Which of the crystals of space group Pm-3m has the wanted elastic constant C12?

We look for an elastic constant C12 of 35.0 GPa, to within 4.0 GPa, among 10 crystals of space group Pm-3m, calculating the candidates one by one with PET-OMAD-S in UPET. Earlier calculations provide the volume per atom of every candidate. We collect them in the following table.

| candidate | volume per atom (Å³) |
|---|---|
| HfIn3N4 | 12.5 |
| Ti4CN3 | 9.4 |
| Sc3GaN4 | 10.8 |
| Sc3AlN4 | 10.6 |
| Lu3ZrTe4 | 26.4 |
| Ti3AlC | 14.2 |
| GaIn3N4 | 11.9 |
| Zr4CN3 | 12.0 |
| Sc3InN4 | 11.5 |
| Sr3BiN | 27.6 |

Previous results for crystals of space group Pm-3m point to a simple trend, in which those with a larger volume per atom mostly have a lower elastic constant C12. The choice of candidates follows this trend. Our first choice is Zr4CN3. Its elastic constant C12 is 95.3 GPa. Too high, so we move to a larger volume per atom and try Lu3ZrTe4 (26.4 Å³). Its result is 12.9 GPa. The result is below the target, so we pick a crystal with a smaller volume per atom. Ti3AlC, at 14.2 Å³, gives 68.9 GPa. After three runs, the search stops without finding the crystal. The rule behind the search places its volume per atom between 14.2 Å³ and 26.4 Å³, and no candidate left untried has a value there. The nearest we came was Lu3ZrTe4, with 12.9 GPa.